Calculations with PBEsol in CP2K are used to find which of 11 crystals that contain indium reaches a formation energy of −0.44 eV/atom, within 0.01 eV/atom. We go through the candidates one by one.

Earlier calculations give the volume per atom of each candidate. The table below lists these values.

| candidate | structure | volume per atom (Å³) |
|---|---|---|
| RbIn6Ag4 | P-6m2 | 23.7 |
| AlIn3SbAs3 | R3m | 29.1 |
| GaInSbAs | Pmm2 | 29.1 |
| LiMg2Sc3In2 | P-4m2 | 21.3 |
| Al8In2SbAs4P5 | Cm | 23.6 |
| ScAl2InSe6 | R3 | 22.9 |
| Ga2InSb2P | I-4m2 | 28.0 |
| Ga4InN5 | R3m | 12.4 |
| GaIn3Sb4 | P-43m | 33.9 |
| AlGa2InAs4 | Amm2 | 24.7 |
| In4SbAs2P | Pm | 29.7 |

Among crystals that contain indium, a larger volume per atom has mostly gone with a higher formation energy in earlier results. This helps us decide which candidate to try.

We begin with LiMg2Sc3In2. Its formation energy comes out as −0.30 eV/atom. We are above the target, so the next crystal should have a smaller volume per atom. Ga4InN5 fits, with 12.4 Å³, and gives −0.45 eV/atom. This crystal meets the target of −0.44 eV/atom. The search took two runs.